This search goes through 9 crystals with the rock-salt structure for a volume per atom of 8.28 Å³, within 0.90 Å³. revPBE+D3 calculations in VASP treat one candidate at a time. The mean atomic mass of each candidate is already known:

| candidate | mean atomic mass (u) |
|---|---|
| PbTe | 167.40 |
| InHg | 157.70 |
| PbSe | 143.09 |
| CdO | 64.20 |
| InTe | 121.21 |
| EuS | 92.01 |
| AlN | 20.49 |
| NiO | 37.35 |
| HfC | 95.25 |

Among crystals with the rock-salt structure, a higher mean atomic mass has mostly gone with a larger volume per atom in earlier results. The choice follows this trend. For HfC, the first candidate, the volume per atom comes out as 12.28 Å³. That is too high, so the next candidate has a lower mean atomic mass: CdO, at 64.20 u. It gives 13.90 Å³. The result of CdO is further from the target, not closer. So more than the mean atomic mass is at work. The search goes on. Since the value is too high, NiO is tried next for its lower mean atomic mass of 37.35 u. It gives 9.32 Å³. A straight line through the last two results puts the target at a mean atomic mass of about 31.25 u. AlN comes nearest among those left, at 20.49 u, and gives 8.24 Å³. A match. Search finished after four runs.